# Which strain along [010] under uniaxial stress gives Si2GeN4 (P1) the wanted band gap

For Si2GeN4 (P1), the strain along [010] under uniaxial stress is changed until the band gap comes to 3.777 eV, within 0.004 eV. Method: PBE. Program: VASP. Geometries were not relaxed here. They were taken from a relaxation with PBEsol. Runs are available only at -0.5, 0, +0.5 and +1 %.

At 0 %, the first run gives 3.754 eV. Too low. A second run at +1 % shows which way to go. It gives 3.694 eV.

A straight line through the last two runs reaches the target at about -0.38 %. The nearest setting available is -0.5 %. It gives 3.779 eV. That is close enough to 3.777 eV. Search done after three runs.